## Searching crystals of four elements for a wanted shear modulus

This search goes through 10 crystals of four elements to find a shear modulus of 55.4 GPa, within 1.0 GPa. We calculate the shear modulus with r2SCAN in VASP 6.6.1 for one crystal at a time. The following table collects the formation energy of the candidates, as earlier calculations give it.

```
candidate   structure  formation energy (eV/atom)
GaIn2Sb2P       I-4m2                      -0.242
BeAg2GeS4       I-42m                      -0.490
AlGa2Ag3S6       P31m                      -0.610
Sr6SiGeO2      P4/mmm                      -1.541
LaAlPbO4         I4mm                      -2.866
MgAl4PbO8       F-43m                      -2.833
Sc2CuAgO4       P-6m2                      -2.576
In3SbAsP           Cm                      -0.312
SrCaTi2O6       Fm-3m                      -3.459
In4GeBi2Te      I-42m                      -0.153
```

The choice follows a trend from earlier results for crystals of four elements: those with a higher formation energy mostly have a lower shear modulus. The first candidate, BeAg2GeS4, gives 26.2 GPa. A lower formation energy should raise the value, so we try Sr6SiGeO2 (-1.541 eV/atom) and find 41.9 GPa. From a straight line through the last two results, the target corresponds to a formation energy of about -2.445 eV/atom. Of the crystals left, Sc2CuAgO4 (-2.576 eV/atom) fits best and returns 42.6 GPa. The result lies below the target. We therefore turn to LaAlPbO4, whose formation energy of -2.866 eV/atom is lower, and obtain 55.9 GPa. That matches the target of 55.4 GPa, and the search stops after four runs.